## Density of AlGa3In4PN7 (Pm) as a function of biaxial strain in the (001) plane

Which biaxial strain in the (001) plane gives AlGa3In4PN7 (Pm) a density of 5.933 g/cm³ within 0.020 g/cm³? Calculations with PET-MAD-S 1.6 in UPET 0.3.1 answer this. No settings other than 0, +1.5, +3 and +4.5 % can be run.

A first calculation at 0 % returns 6.042 g/cm³. Because stretching a crystal usually lowers its density, a value that is too high points to +3 % as the next setting. That run gives 5.839 g/cm³. A straight line through the last two runs reaches the target at about +1.6 %. The nearest available setting is +1.5 %, which gives 5.938 g/cm³. With the result this close to 5.933 g/cm³, within the tolerance, no further runs are needed. The search took three runs.